Among 12 crystals of space group I422, we want one whose maximum zone-centre phonon frequency without LO shift is 156.1 cm⁻¹, within 7.0 cm⁻¹. The maximum zone-centre phonon frequency without LO shift comes from SevenNet-0 calculations in SevenNet 0.13.0, one crystal at a time. Each candidate has a known mean atomic mass. You find it in the following table.

| candidate | mean atomic mass (u) |
|---|---|
| YGa3Te4 | 101 |
| MnRuSn4 | 105 |
| SrCaCo8Sn4 | 77 |
| In4NiAg | 104 |
| MnAl4Cu | 38 |
| YAl3Te4 | 85 |
| CoHgPb4 | 181 |
| HgPtPb4 | 204 |
| YIn3Te4 | 118 |
| SrCaPd8Sn4 | 104 |
| Al4CuIr | 61 |
| NiHgPb4 | 181 |

For crystals of space group I422, earlier results show that a higher mean atomic mass mostly goes with a lower maximum zone-centre phonon frequency without LO shift. We use this to pick the next candidate.

The search begins with Al4CuIr, which gives 304.3 cm⁻¹. Too high. We move to a higher mean atomic mass and choose CoHgPb4, whose mean atomic mass is 181 u. The result is 154.2 cm⁻¹. So this crystal is the one we wanted. We stop.